The question for Co4NiSi10 (C2/m) is at which strain along [001] under uniaxial stress its uniaxial stress reaches 0.96 GPa, within 0.20 GPa. I am answering it with PBE calculations in the unnamed code. I can only run calculations at the following settings: -1.6, -0.8, +0.8 and +1.6 %.

At -0.8 % I get -1.14 GPa. The value so far was too low. Since more stretching needs more tensile stress, I moved to +1.6 %, on the side this points to, and obtained 2.11 GPa. On a linear estimate through the last two runs, the target lies at about +0.75 %. I used +0.8 %, the nearest available, and obtained 1.09 GPa. This is within the tolerance, so I stopped the search after three runs.